Which of 12 crystals that contain scandium has an effective hole mass of 0.53 mₑ, within 0.09 mₑ? We calculate the effective hole mass for one candidate at a time, with LDA in VASP. Earlier work gives us the band gap for all candidates. The table collects them.

```
candidate     structure  band gap (eV)
LaScO3             R-3c          3.975
Sc2GaPO7             Cm          4.540
Y2Sc6AlInN10         P1          0.360
Sc2CS               R3m          0.664
LaScO3             C2/m          3.072
YScIn2N4           P4mm          0.431
YSc2In2N5           R3m          0.595
Sc2ZnO4          spinel          2.970
Sc2AlGaO6         P-6m2          3.325
ScGa5N6            P3m1          2.232
ScNbSiGeO8        I-4m2          3.223
YScN2              P3m1          1.124
```

Earlier results for crystals that contain scandium show that those with a larger band gap mostly have a larger effective hole mass. We use this to guide the choice. Candidate one is YScN2. The calculation gives 0.43 mₑ. Too low. ScGa5N6 has a larger band gap, 2.232 eV. Its result is 0.60 mₑ. The answer is ScGa5N6. It gives 0.60 mₑ, after two runs in total.